To establish the biaxial strain in the (001) plane that gives GaAlP2 (P-4m2) a minimum direct gap of 1.37 eV, within 0.01 eV, a series of PBEsol calculations is run in VASP. Calculations are available only at -2, -1, 0, +1 and +2 %.

The search begins at +1 %, where the result is 1.47 eV. This is above the target. As a single run does not show which direction to take, a second run is made at -1 %. It gives 1.56 eV. Since the previous step took the result further from the target, a setting on the other side is tried next. At +2 %, the result is 1.37 eV. This satisfies the tolerance. The search therefore ends, having required three runs in total.

The table below summarises every run described above, in the sequence in which it was performed.

```
strain (%)  minimum direct gap (eV)
1                              1.47
-1                             1.56
2                              1.37
```